The aim was to find which of 10 crystals of space group I4/mmm has a density of states near the Fermi level of 0.350 states/eV per atom to within 0.010 states/eV per atom. Candidates were calculated one after another with SIESTA 5.4.2 at the PBEsol level. The atomic positions and cell parameters had been optimized with r2SCAN before these calculations were performed. The table below summarizes the mean atomic mass of the candidates, which was known prior to the search.

| candidate | mean atomic mass (u) |
|---|---|
| CoNi2Si6 | 38.3 |
| Y2NiO4 | 42.9 |
| In4Ag3 | 111.8 |
| HfTaGe | 144.0 |
| Nb4CN2 | 58.8 |
| Ca2CuCl2O2 | 35.2 |
| MgIn2O4 | 45.4 |
| Ag3Sn4 | 114.1 |
| La2NiO4 | 57.2 |
| Sc2NiO4 | 30.4 |

For crystals of space group I4/mmm, earlier results indicate that the density of states near the Fermi level is mostly higher when the mean atomic mass is higher. This relation was applied in selecting the candidates.

The calculation for HfTaGe, chosen as the first candidate, yielded 0.455 states/eV per atom. The result lay above the target. Accordingly, a candidate with a lower mean atomic mass was selected, namely In4Ag3 (111.8 u), which gave 0.350 states/eV per atom. This crystal matches the target of 0.350 states/eV per atom within the tolerance and was accordingly taken as the result of the search.